The aim is to find which of 11 films with (11-20) faces has an electron affinity of 4.214 eV to within 0.050 eV. Candidates are taken one at a time and calculated with LDA in CP2K. We took the structures as relaxed with PBEsol and did not relax them again.

For each candidate, the band gap from earlier calculations is listed here.

| candidate | crystal structure | film | band gap (eV) |
|---|---|---|---|
| ScAlIn2As4(11-20) | P3m1 | 6.3 Å | 0.9 |
| Ga2InSbAs2(11-20) | P3m1 | 4.2 Å | 1.3 |
| Si4GeC(11-20) | P3m1 | 3.6 Å | 0.6 |
| MgTe(11-20) | wurtzite | 6.8 Å | 2.6 |
| AlInSbN(11-20) | P3m1 | 3.9 Å | 1.5 |
| ZnGeN2(11-20) | R3m | 9.5 Å | 0.3 |
| CdTe(11-20) | wurtzite | 6.9 Å | 1.9 |
| Al2PN(11-20) | P3m1 | 8.6 Å | 1.0 |
| PbS(11-20) | NiAs type | 12.2 Å | 0.5 |
| GaInAsN(11-20) | P3m1 | 5.6 Å | 0.4 |
| Ga3AlN4(11-20) | P3m1 | 6.3 Å | 2.0 |

In films with (11-20) faces, as earlier results show, the electron affinity mostly decreases as the band gap becomes larger. This served as our guide in the search. We start with MgTe(11-20), which gives 3.493 eV. To bring the value up, we take AlInSbN(11-20), which has a smaller band gap (1.5 eV). This gives 3.828 eV. The last result falls short, so we go to Al2PN(11-20), where the band gap is smaller (1.0 eV). The calculation gives 4.101 eV. A linear estimate from the last two results gives a band gap of about 0.8 eV. The closest remaining candidate is ScAlIn2As4(11-20), at 0.9 eV. It gives 4.192 eV. That matches the target of 4.214 eV, and the search stops after four runs.